The goal is an electronic permittivity of 1.567, within 0.200, among 14 crystals of two elements. The candidates are calculated one by one with PBEsol in VASP. For each candidate, the band gap is known from earlier work, and the table below summarises it.

| candidate | structure | band gap (eV) |
|---|---|---|
| SrC2 | P-1 | 1.6 |
| SnO2 | C222_1 | 2.2 |
| CaTe | rock salt | 1.4 |
| Ca3P2 | P-3m1 | 0.9 |
| SrH2 | fluorite | 0.5 |
| MgF2 | P3_121 | 6.5 |
| Lu2O3 | P6/mmm | 1.9 |
| La2O3 | P-3m1 | 3.8 |
| ZrO2 | I4_1/amd | 3.9 |
| SrSe | rock salt | 2.0 |
| ThO2 | rutile | 4.1 |
| MgH2 | Pa-3 | 2.4 |
| SrCl2 | I4_1/amd | 5.5 |
| Al2O3 | C2/c | 4.6 |

Among crystals of two elements, a larger band gap has mostly gone together with a lower electronic permittivity in earlier results. We use this to choose the next candidate.

1. The search begins with CaTe, at 6.870.
2. That is too high, so a crystal with a larger band gap is next: MgF2, whose band gap is 6.5 eV. It gives 1.510.

This crystal therefore fulfils the search, which ends after two runs.